Target: a maximum zone-centre phonon frequency without LO shift of 563.53 cm⁻¹, within 7.00 cm⁻¹. Candidates: 9 crystals that contain sulfur. I calculate them one by one with PET-OMat-S, in UPET. Each candidate's mean nearest-neighbour distance, taken from earlier calculations, is shown below.

| candidate | mean nearest-neighbour distance (Å) |
|---|---|
| AgSbS2 (R3m) | 2.585 |
| RbKDy2S4 (C2/m) | 2.891 |
| Hg2TeS (P3m1) | 2.669 |
| WSnS4 (P-4m2) | 2.493 |
| Hf2Ni3S2 (R-3m) | 2.350 |
| ZnS (P6_3mc) | 2.359 |
| NaFeP2S7 (C2) | 2.162 |
| Zn8Te3SeS4 (P3m1) | 2.428 |
| SrAg2S2 (P-3m1) | 2.734 |

My choice follows earlier results for crystals that contain sulfur, in which the maximum zone-centre phonon frequency without LO shift is mostly lower where the mean nearest-neighbour distance is larger. First candidate: Hg2TeS. Result: 218.18 cm⁻¹. Too low a result was obtained, and the next candidate, Hf2Ni3S2, was picked for its smaller mean nearest-neighbour distance of 2.350 Å. Its result is 337.53 cm⁻¹. Below target. The next choice is NaFeP2S7, with a smaller mean nearest-neighbour distance of 2.162 Å, giving 563.04 cm⁻¹. This is the crystal I was looking for.